Screening crystals that contain oxygen for a target value of the band gap

Using r2SCAN in GPAW 26.7.0, the band gap is calculated for one candidate after another, in order to find which of 13 crystals that contain oxygen reaches 3.9 eV within 0.1 eV. Prior to the calculations, each crystal structure had been relaxed with PBEsol. The mean atomic mass is known for every candidate and is given in the following table.

```
candidate   structure  mean atomic mass (u)
Sr2ZrTiO6        I4/m                  41.0
GeO2         I4_1/amd                  34.9
ZrGeSn2O8         I-4                  44.1
Cu7AgO4          R-3m                  51.4
KBaNbPbO6       F-43m                  57.3
LaYAl2O6       P4/mmm                  37.8
MgCO3            R-3c                  16.9
MgZnGeSnO6         R3                  37.7
ScGaIn2O6          R3                  44.0
MgZnSn2O6          R3                  42.3
Sr2TiSnO6        I4/m                  43.8
Si3SnO8          P3m1                  27.6
Hg2GePbO6         R-3                  77.7
```

The choice is guided by earlier results for crystals that contain oxygen: where the mean atomic mass is higher, the band gap mostly takes a smaller value.

The first candidate is ScGaIn2O6, whose band gap comes out as 3.0 eV. As the value falls short of the target, the next candidate should have a lower mean atomic mass. This is GeO2, at 34.9 u, which gives 3.0 eV. The value is too low. Taking Si3SnO8 next, whose mean atomic mass is 27.6 u and thus lower, gives 3.9 eV. This crystal is therefore the one sought, and the search ends.